Nb3Sn (Cu3Au type): vary pressure until the volume per atom is 18.45 Å³ (tolerance 0.03 Å³). Calculated with PBE using VASP. Runs are available only at 0, 1.5, 3 and 6 GPa.

Initial setting 0 GPa, result 18.80 Å³. Value so far is too high. Since pressure lowers the volume per atom, the next setting is 1.5 GPa, which gives 18.63 Å³. From a linear fit to the last two runs, target near 3.1 GPa. Closest setting 3 GPa gives 18.47 Å³. That meets the tolerance. No further runs needed.